## Search among crystals that contain lead for a given effective hole mass

The target was an effective hole mass of 1.633 mₑ, within 0.050 mₑ, among 9 crystals that contain lead. Each candidate was calculated separately with r2SCAN in VASP. The following table gives the band gap of the candidates, as found in earlier calculations.

```
candidate          structure  band gap (eV)
Zr3SnPb2O9            P4/mmm           2.54
SnPb2Se2S               I4mm           0.31
GaPbBO4                 Pnma           3.64
BaHf2PbO6               Amm2           4.21
WPb2TeO8                 I-4           2.94
Zr2TiPb3O9              Amm2           3.02
PbBrCl                  Cmmm           3.07
PbP2H5CI3               Amm2           1.09
LiPbBr3     cubic perovskite           2.00
```

Since earlier results for crystals that contain lead had mostly paired a larger band gap with a larger effective hole mass, this relation was used to pick the next candidate.

The search started with Zr2TiPb3O9, for which the result was 0.584 mₑ. A result that low called for a larger band gap. The next candidate, BaHf2PbO6, with a band gap of 4.21 eV, gave 1.628 mₑ. The result matched the target of 1.633 mₑ within the tolerance, so this crystal was the one sought.